This search looked for the share of As replaced by P that brought the band gap of InAs (zinc blende) to 0.3 eV, within 0.1 eV, using HSE06 calculations in VASP. The structures used here had first been relaxed with PBE. The calculations could be set up only at the following settings: 0, 25, 50, 75 and 100 %.

A first run was made at 25 %, giving 0.5 eV. The result lay above the target, and a second point was needed to find the direction. At 50 % the value was 0.7 eV.

The step had been in the wrong direction. A run at 0 %, on the opposite side, gave 0.2 eV. Since this lay within the tolerance, the search was complete. Between the runs, interpolation gave about 8.3 % as the setting for exactly 0.3 eV.